# Searching crystals that contain vanadium for a target Young's modulus

Among 12 crystals that contain vanadium, one with a Young's modulus of 296.87 GPa, within 9.00 GPa, is sought. Each candidate gets a separate PET-OMat-S calculation in UPET. Earlier calculations provide these formation energies for the candidates:

| candidate | formation energy (eV/atom) |
|---|---|
| Nb3V3CoRh (R3) | -0.141 |
| Zr2Ti2VN5 (Imm2) | -1.579 |
| Ti3VAl6Ni2 (P2/m) | -0.433 |
| ZrHfV2H8 (R-3m) | -0.342 |
| VFeRu2 (Heusler) | -0.094 |
| Nb2V3WC3 (R3) | -0.419 |
| V2SiGe3 (Amm2) | -0.153 |
| ZrVMnOs (F-43m) | -0.242 |
| Ta3VN2 (P3m1) | -0.847 |
| ZrHf2V (Imm2) | 0.141 |
| VN (rock salt) | -1.039 |
| V3Al2Mo3 (Pmm2) | -0.136 |

Within crystals that contain vanadium, earlier results indicate that the Young's modulus is mostly lower where the formation energy is higher. This guides which candidate comes next.

1. For VFeRu2, the first candidate, the Young's modulus comes out as 250.63 GPa.
2. Too low, so the search moves to a lower formation energy and takes ZrHfV2H8 (-0.342 eV/atom), which yields 81.00 GPa.
3. Contrary to the rule, the result for ZrHfV2H8 is further from the target. Other factors besides the formation energy play a part, and the search proceeds. Since the result lies below the target, Zr2Ti2VN5 comes next, with a lower formation energy of -1.579 eV/atom. Its value is 294.30 GPa.

This crystal fits the target, and no further candidates are needed.